### Finding a target volume per atom within crystals that contain molybdenum

The question is which of 12 crystals that contain molybdenum reaches a volume per atom of 17.816 Å³, within 0.200 Å³. I compute the candidates one by one with r2SCAN in the unnamed code. The mean atomic mass of each candidate is already known and is listed below.

```json
[
  {"candidate": "TiMo2 (CdI2 type)", "mean atomic mass (u)": 80},
  {"candidate": "TaNb2MoC2 (P3m1)", "mean atomic mass (u)": 81},
  {"candidate": "V3Mo5 (Im-3m)", "mean atomic mass (u)": 79},
  {"candidate": "Mo2SiC (R-3m)", "mean atomic mass (u)": 58},
  {"candidate": "Mo2SbAs (P-6m2)", "mean atomic mass (u)": 97},
  {"candidate": "NbRuMoC (P-6m2)", "mean atomic mass (u)": 75},
  {"candidate": "NbMo3N4 (C2/m)", "mean atomic mass (u)": 55},
  {"candidate": "MoSi2 (P6_222)", "mean atomic mass (u)": 51},
  {"candidate": "Ti6TaCu4Mo (I4/mmm)", "mean atomic mass (u)": 68},
  {"candidate": "Nb2MoCN2 (I4/mmm)", "mean atomic mass (u)": 54},
  {"candidate": "Mo3Ge (P6_3/mmc)", "mean atomic mass (u)": 90},
  {"candidate": "ZrNb2MoN4 (P-6m2)", "mean atomic mass (u)": 54}
]
```

For crystals that contain molybdenum, a higher mean atomic mass has mostly gone with a larger volume per atom in earlier results, and this guided my choice.

The first candidate is Nb2MoCN2, with a volume per atom of 10.744 Å³. The result is too low. I move to a higher mean atomic mass and try Mo2SbAs (97 u), which gives 17.836 Å³. So this crystal is the one I was looking for, found after two runs.